Out of 11 crystals of two elements, which one has an elastic constant C44 of 234 GPa, within 5 GPa? We calculate elastic constant C44 one candidate at a time with r2SCAN in the unnamed code.

From earlier calculations we already know the volume per atom for every candidate. The table lists them.

| candidate | volume per atom (Å³) |
|---|---|
| RuGe2 (I4/mcm) | 15.51 |
| Mg2Ge (antifluorite) | 21.51 |
| GeC (P3m1) | 11.91 |
| Si5Sn (P3m1) | 22.36 |
| Nb3Ni (Pm-3n) | 16.29 |
| MgSc (CsCl type) | 23.29 |
| GaN (rock salt) | 9.38 |
| MgTe (R3m) | 33.80 |
| LaBi (rock salt) | 36.94 |
| WN (wurtzite) | 11.68 |
| Na2O (Pn-3m) | 20.69 |

Earlier results for crystals of two elements show that those with a larger volume per atom mostly have a lower elastic constant C44. We can use that to guide the choice. The first candidate is Mg2Ge, which gives 48 GPa. This is too low. A crystal with a smaller volume per atom is next. This is GaN, with a volume per atom of 9.38 Å³. It gives 235 GPa. So the search stops here: this crystal is the one, found after two runs.